### Crystals that contain lanthanum: selection by density of states near the Fermi level

This section searches 15 crystals that contain lanthanum for a crystal with a density of states near the Fermi level of 1.00 states/eV per atom, allowing a deviation of 0.03 states/eV per atom. Calculations with PBE in Quantum ESPRESSO are carried out for one candidate after another. For each candidate, the mean nearest-neighbour distance has already been calculated. These values are given in the table that follows.

| candidate | structure | mean nearest-neighbour distance (Å) |
|---|---|---|
| LaMnO3 | cubic perovskite | 2.113 |
| LaBi | CsCl type | 3.511 |
| LaTiAl2O6 | P4/mmm | 1.989 |
| La3Sn | Cu3Au type | 3.570 |
| LaPd3B | Pm-3m | 2.390 |
| LaZn2AlAs | P4/nmm | 2.697 |
| LaCo2B2 | I4/mmm | 2.205 |
| La2TiVO6 | P4/mmm | 2.121 |
| La3V3Tl2C2 | P-4m2 | 2.464 |
| La2ZnPd | P4/mmm | 3.211 |
| La2AlPtPb2 | Imm2 | 2.917 |
| La2MnCoSi2 | P-4m2 | 2.584 |
| LaC2 | I4/mmm | 1.744 |
| CsLaNi4As4 | C2/m | 2.540 |
| SrLaBi | I4/mmm | 3.479 |

Earlier results for crystals that contain lanthanum show that those with a larger mean nearest-neighbour distance mostly have a higher density of states near the Fermi level. This guides the choice of candidates. The first candidate is LaPd3B, whose density of states near the Fermi level comes out as 0.88 states/eV per atom. Since the result is below the target, a crystal with a larger mean nearest-neighbour distance is chosen next. This is La2MnCoSi2, whose mean nearest-neighbour distance is 2.584 Å, and its result is 0.90 states/eV per atom. The last two results, joined by a straight line, indicate a mean nearest-neighbour distance of about 3.554 Å. The next candidate is therefore La3Sn, whose mean nearest-neighbour distance of 3.570 Å is closest, and the calculation gives 1.37 states/eV per atom. A linear estimate from the last two results suggests a mean nearest-neighbour distance of roughly 2.794 Å. The closest remaining candidate is LaZn2AlAs (2.697 Å), which yields 0.33 states/eV per atom. From the last two results, a linear estimate puts the target at a mean nearest-neighbour distance of about 3.259 Å. The best match among the remaining candidates is La2ZnPd, with 3.211 Å. It gives 0.99 states/eV per atom. That result is within the tolerance, so this is the crystal that was sought.